Among 13 crystals that contain calcium, a crystal with an electronic permittivity of 10.583 within 0.200 is sought. The electronic permittivity is obtained for one candidate after another from PBE calculations in VASP. The following table summarises the minimum direct gap of the candidates, taken from earlier calculations.

| candidate | structure | minimum direct gap (eV) |
|---|---|---|
| CaCdF4 | R-3m | 4.6 |
| Ca2PI | R-3m | 1.9 |
| Ca3PF3 | Pm-3m | 2.3 |
| CaCN2 | R-3m | 4.4 |
| CaMg2Sb2 | P-3m1 | 1.4 |
| CaHBr | P6_3/mmc | 3.5 |
| CaPtF6 | R-3 | 2.5 |
| CaHfAl2O6 | R32 | 3.9 |
| RbCa4AsO3 | P-6m2 | 1.7 |
| CaZrAl2O6 | R32 | 3.7 |
| Ca4P2O | I4/mmm | 1.5 |
| CaZnF4 | P4/mmm | 4.3 |
| Ca2ScTaO6 | Pmm2 | 3.1 |

Within crystals that contain calcium, earlier results show a lower electronic permittivity for most of those with a larger minimum direct gap. This serves as a guide in choosing among the candidates. The initial candidate is CaZrAl2O6, which gives 4.524. The result lies below the target, so CaMg2Sb2 is taken next because of its smaller minimum direct gap of 1.4 eV. It gives 10.674. This crystal meets the target of 10.583 within the tolerance and is the one sought.